## Longitudinal speed of sound of SrS (rock salt) as a function of share of S replaced by Te

We want the share of S replaced by Te that brings the longitudinal speed of sound of SrS (rock salt) to 4.663 km/s. A deviation of up to 0.080 km/s is accepted. The runs use PBEsol, in Quantum ESPRESSO. Bear in mind that the runs are limited to 0, 25, 50, 75 and 100 %.

At 50 %, the starting point, the value is 4.197 km/s. That is too low. One run cannot show which way to go, so we try a second setting, at 0 %. It gives 5.160 km/s. A straight line through the last two runs reaches the target at about 26 %. The nearest setting available is 25 %. It gives 4.610 km/s. That is close enough to 4.663 km/s. The search stops after three runs.